This entry tracks a search over thickness of a film with (110) faces for GaP (zinc blende). The target is an electron affinity of 5.091 eV within 0.040 eV, and each run uses PBEsol in Quantum ESPRESSO. We can run at 5.8, 9.6, 13.5 and 17.3 Å, with nothing in between.

Starting point 17.3 Å yields 4.333 eV. Since the opening run already used the extreme setting and fell short, the search can only move one way from here. Running 9.6 Å next: 4.460 eV.

The value moved toward the target without reaching it. A run further along, at 5.8 Å, returns 5.089 eV. That is within tolerance, so the search stops here.

Below is the full list of runs, kept in the order in which they were done.

| thickness (Å) | electron affinity (eV) |
|---|---|
| 17.3 | 4.333 |
| 9.6 | 4.460 |
| 5.8 | 5.089 |